A search was made for the biaxial strain in the (001) plane at which the volume per atom of Al8CoCu3 (C2) equals 14.226 Å³ to within 0.008 Å³, using PBEsol as implemented in VASP 6.6.1. Only the settings 0, +0.5, +1 and +1.5 % can be examined, as the runs are restricted to these values.

Starting at 0 %, the calculation gives 14.165 Å³. Because stretching a crystal usually gives it more volume, a result that is too low points to the side of the range where +1 % lies, and the run at that setting gave 14.276 Å³.

A linear estimate based on the two most recent runs places the target near +0.55 %, so the next calculation is made at +0.5 %, the closest available setting. It yields 14.227 Å³. That result falls within the tolerance, which brought the search to an end.